Fe2CoNiB4 (Pm): the biaxial strain in the (100) plane for a given density

The question is which biaxial strain in the (100) plane brings the density of Fe2CoNiB4 (Pm) to 7.28 g/cm³ within 0.01 g/cm³. It is answered by runs with MACE-MPA-0 in MACE. Runs are possible only at -1.5, -1, -0.5 and 0 %.

The search begins at 0 %, which gives 7.24 g/cm³. So far the value is too low. It is known that stretching a crystal usually lowers its density. This points to -0.5 % as the next setting. The result is 7.28 g/cm³. This meets the target of 7.28 g/cm³. The search took two runs.